This section describes a search for the pressure at which the calculated density of Cd5SeS4 (R3m) equals 4.747 g/cm³ within 0.020 g/cm³. All runs used PBE as implemented in Quantum ESPRESSO. Runs are available at 0, 2, 4 and 6 GPa and at no other settings.

A calculation at 2 GPa gives a value of 4.930 g/cm³. The value obtained so far is too high. Since pressure raises the density, the next run was made at 0 GPa, which gives 4.757 g/cm³. As this falls within the tolerance, the search stops, having taken two runs in total.